Which of 11 crystals that contain cadmium has a mean nearest-neighbour distance of 1.9733 Å, within 0.0100 Å? The mean nearest-neighbour distance is calculated for one candidate at a time, with SCAN in VASP 6.6.1.

Each candidate is listed here with its mean atomic mass, which needs no new calculation.

| candidate | mean atomic mass (u) |
|---|---|
| ZnCdAsCl (P-6m2) | 72.0 |
| PrMg2Cd (Heusler) | 75.5 |
| MgCd2Se3 (Imm2) | 81.0 |
| Mg2BeCd2HgS6 (Pm) | 56.3 |
| Mg2BeCd2HgSe6 (Pm) | 79.7 |
| Mg2BeCd2HgTe6 (Pm) | 104.1 |
| Cd4Se3S (P3m1) | 89.8 |
| Li2CdGe (P-6m2) | 49.7 |
| CdSe (P3_121) | 95.7 |
| MgZn2CdO4 (Pm) | 41.4 |
| CdF2 (fluorite) | 50.1 |

The choice here is guided by earlier results for crystals that contain cadmium: a higher mean atomic mass mostly comes with a larger mean nearest-neighbour distance. First in line is Mg2BeCd2HgTe6, with a calculated value of 2.6793 Å. Since the value is too high, we turn to Mg2BeCd2HgS6, with a lower mean atomic mass of 56.3 u. The result is 2.3509 Å. This is too high, so a crystal with a lower mean atomic mass is tried next: MgZn2CdO4, whose mean atomic mass is 41.4 u. It gives 1.9753 Å. That matches the target of 1.9733 Å, so this is the crystal that was sought.